Among 12 crystals that contain selenium, a crystal is sought with a density of 4.48 g/cm³, within a tolerance of 0.08 g/cm³. The density of each candidate is calculated in turn with PBEsol+D3, using SIESTA 5.4.2.

The following table lists the candidates together with their known mean atomic mass.

| candidate | structure | mean atomic mass (u) |
|---|---|---|
| Sn4Te3SeS4 | P3m1 | 88.74 |
| GaAg2BTe3Se | P1 | 94.76 |
| Mg5Te4Se | I-4 | 71.09 |
| Mg3Zn3Se5O | R32 | 56.66 |
| Ga2TeSe | R3m | 86.50 |
| MgCdSe2 | R3m | 73.66 |
| In8SeS7 | Cm | 76.37 |
| Al2TeSe | R3m | 65.13 |
| Zn3CdSe2S2 | Cmm2 | 66.33 |
| Cd6Se5S | P31m | 91.78 |
| InSe | P6_3/mmc | 96.90 |
| In2TeSe | R3m | 109.05 |

The choice is guided by a trend in earlier results for crystals that contain selenium: those with a higher mean atomic mass mostly show a higher density.

Zn3CdSe2S2 is calculated first and gives 5.03 g/cm³.

To lower the result, the search moves to a lower mean atomic mass, selecting Mg3Zn3Se5O (56.66 u). The value obtained is 4.44 g/cm³.

This crystal is therefore the one sought, and the search ends.